The question here is at which pressure the density of ZrMoSiGe (Pmmm) reaches 7.377 g/cm³, within 0.030 g/cm³, and we answer it with PBEsol calculations in VASP. The calculations can only be carried out at 0, 3, 6 and 12 GPa, so the answer has to come from among these settings.

Starting from 6 GPa, the result is 7.642 g/cm³. Our current value is too high. Physics points the way here: pressure raises the density. Following that, we moved to 3 GPa and obtained 7.509 g/cm³.

The linear estimate from the last two runs is about 0.0 GPa. The closest setting we can use is 0 GPa, which yields 7.368 g/cm³. The result is within the tolerance, which completes the search after three runs.